Adjustment of pressure to reach a set density for ScNbO4 (P-4m2)

The aim was to find the pressure at which the density of ScNbO4 (P-4m2) reached 5.50 g/cm³, within 0.02 g/cm³. This was determined by calculations with PBEsol in Quantum ESPRESSO 7.5. The available settings were limited to 0, 3, 6 and 12 GPa, and no runs were made at other values.

Starting at 6 GPa, the calculation returned 5.53 g/cm³. 0 GPa was tried next and gave 5.37 g/cm³. It had been chosen because the value was too high and because pressure raises the density. With the target between the values found at 0 GPa and 6 GPa, a run at 3 GPa, within that range, followed and gave 5.45 g/cm³. No setting met the tolerance. The target of 5.50 g/cm³ fell between the results for the neighbouring settings 3 GPa and 6 GPa, yet both missed it. 6 GPa came closest, at 5.53 g/cm³. Linear interpolation between the two placed the target at about 4.9 GPa.